## Locating the biaxial strain in the (0001) plane that yields a desired mean nearest-neighbour distance for AlGa2InSe6 (R3)

Using the unnamed code with PBEsol, we search for the biaxial strain in the (0001) plane that brings the mean nearest-neighbour distance of AlGa2InSe6 (R3) to 2.529 Å within 0.002 Å. Only the settings -1.6, -0.8, 0, +0.8 and +1.6 % are admissible for the calculations.

A first calculation at 0 % returns 2.540 Å. -1.6 % is chosen next because the value is too high and stretching a crystal usually moves its atoms apart. This run gives 2.518 Å.

Drawing a straight line through the last two results points to about -0.80 %. The run at -0.8 %, closest to this, gives 2.528 Å. No further adjustment is required, as this result meets the tolerance.